For Si2N2O (Cmc2_1), we search for the pressure that yields a band gap of 6.883 eV, allowing a deviation of 0.050 eV. Each trial is a calculation with HSE06@PBE in GPAW 26.7.0. The structures used here were not relaxed with the same method but had been relaxed beforehand with PBE. A run is possible at each of 0, 5, 10 and 15 GPa, and these are the only settings we can use.

Starting at 0 GPa, we obtain 6.397 eV. An extreme setting was used for the first run, and the value it produced is too low. This leaves settings on one side only, and the natural next step is 5 GPa. That run gives 6.746 eV. Moving further in the same direction, to 15 GPa, follows from the last step having come up short. The result there is 7.133 eV. If the last two results are joined by a straight line, the target falls at about 8.5 GPa. The closest setting on offer is 10 GPa, which gives 6.974 eV. The search ends without a suitable setting. The results for the neighbouring settings 5 GPa and 10 GPa lie on either side of the target of 6.883 eV, but neither falls within the tolerance. The closer of the two is 10 GPa, with 6.974 eV, and a straight line between the two results would reach the target at about 8.0 GPa.